The question is at which biaxial strain in the (001) plane the density of AlFe7 (I4/mmm) reaches 7.76 g/cm³, to within 0.01 g/cm³. Calculations with VASP 6.6.1 at the PBEsol level are used to answer it. Calculations are, however, available only at 0, +1.2, +2.4 and +3.6 %, so the answer must be drawn from these settings alone.

Starting at 0 %, one obtains 7.84 g/cm³.
Because stretching a crystal usually lowers its density, a value that is too high indicates which side of the range to explore. The next run, at +2.4 %, yields 7.66 g/cm³.
A straight line through the last two runs reaches the target at about +1.1 %. The nearest available setting is +1.2 %, which gives 7.76 g/cm³.
As this is within the tolerance of the target, the search is complete, having required three runs in all.